**A search of crystals of space group Cm for a prescribed mean nearest-neighbour distance**

This entry searches 12 crystals of space group Cm for a mean nearest-neighbour distance of 2.40 Å, allowing a deviation of 0.02 Å. Each candidate is calculated separately with rVV10 in the unnamed plane-wave code. Each candidate is listed below with its mean atomic mass, a quantity already known:

```
candidate,mean atomic mass (u)
Li3AlGa2Se3S3,43.4
W2Mo2Te5Se2S,115.6
Sn3Pb3Te3SeS2,125.3
HfTiGe2Te8,116.0
W4TeSe7,118.0
Bi3As,175.5
In2B4AsN5,34.8
GeSnPb6Se8,129.1
Al2Ga4As3I3,78.2
Ta4Te5S3,121.5
Mo2Te2SeS,93.0
ScBiSb2Te6,126.3
```

The choice follows a trend seen in earlier results for crystals of space group Cm, in which a higher mean atomic mass mostly goes with a larger mean nearest-neighbour distance.

ScBiSb2Te6 is calculated first and gives 3.01 Å. This is too high, so a crystal with a lower mean atomic mass is taken next: Li3AlGa2Se3S3, whose mean atomic mass is 43.4 u. It gives 2.55 Å. As the result exceeds the target, the next candidate should have a lower mean atomic mass. In2B4AsN5, with 34.8 u, gives 1.63 Å. The search ends without a match. From the results so far and the rule that guided the search, the wanted crystal should have a mean atomic mass between 34.8 u and 43.4 u. None of the untried candidates falls in that range. The closest result was that of Li3AlGa2Se3S3, at 2.55 Å.